# Target volume per atom of Mn2FeCo3Ni6 (Pmm2): scan over biaxial strain in the (001) plane

The question was at which biaxial strain in the (001) plane the volume per atom of Mn2FeCo3Ni6 (Pmm2) would come to 11.27 Å³, with a tolerance of 0.01 Å³. Calculations with MEAM in LAMMPS were used to answer it. The available settings were -0.8, 0, +0.8 and +1.6 %, and no runs were made at other values.

The search began with a run at +0.8 % and a result of 11.34 Å³. The next setting followed from physics: stretching a crystal usually gives it more volume. As the value was too high, we ran −0.8 %, which gave 11.18 Å³. A linear estimate from the last two runs put the target at about +0.10 %, so we ran at 0 %, the closest setting available. It gave 11.26 Å³. With this result inside the tolerance, the search was complete after three runs.